## Selection of a crystal by interlayer binding energy from sheets that contain selenium

To identify which of 13 sheets that contain selenium reaches an interlayer binding energy of 0.3879 J/m², within 0.0100 J/m², the candidates are calculated in turn with PBE+D3(BJ) in VASP. The candidates are listed below together with their layer spacing, taken from earlier calculations.

| candidate | form | layer spacing (Å) |
|---|---|---|
| GaSe | turned 180°, Se over Ga | 7.99 |
| Pt2TeSe | turned 180°, Se over Te | 6.73 |
| NbSe2 | parallel, Se over Se | 6.74 |
| Sb2Te2Se | parallel, Se over Te | 10.85 |
| WSe2 | parallel, Se over W | 6.41 |
| GaInSeS | parallel, S over a hollow | 8.02 |
| BiSbSe3 | turned 180°, Se over Se | 10.50 |
| WTeSe | turned 180°, Te over a hollow | 6.77 |
| MoTeSe | parallel, Se over a hollow | 6.64 |
| SbAsTeSe2 | turned 180°, Se over Se | 10.46 |
| Sb2Se3 | parallel, Se over Sb | 9.72 |
| GaIn2Se4 | turned 180°, Se over In | 13.20 |
| GaSbTeSe2 | parallel, Se over Te | 10.19 |

Earlier results for sheets that contain selenium indicate that a larger layer spacing mostly comes with a lower interlayer binding energy, and the candidates are chosen with this in mind. An interlayer binding energy of 0.3028 J/m² is obtained for the first candidate, GaSbTeSe2. This is too low, so a crystal with a smaller layer spacing is taken next: Sb2Se3, with 9.72 Å. It gives 0.3505 J/m². The result falls short of the target, and a candidate with a smaller layer spacing is therefore chosen, namely GaInSeS (8.02 Å). It yields 0.2913 J/m². Against the rule of thumb, the result for GaInSeS lies further from the target, so other factors besides the layer spacing must play a role. The search continues. As the value is too low, Pt2TeSe is calculated next, its layer spacing being smaller at 6.73 Å. The result is 0.6864 J/m². With a straight line through the last two results, the target is placed at a layer spacing of about 7.70 Å. Of the candidates left, GaSe is nearest, at 7.99 Å, and the result is 0.2910 J/m². Too low a value is obtained, so the search moves to a smaller layer spacing. For NbSe2, with 6.74 Å, the result is 0.3931 J/m². For NbSe2, the result of 0.3931 J/m² meets the target of 0.3879 J/m². The search required six runs.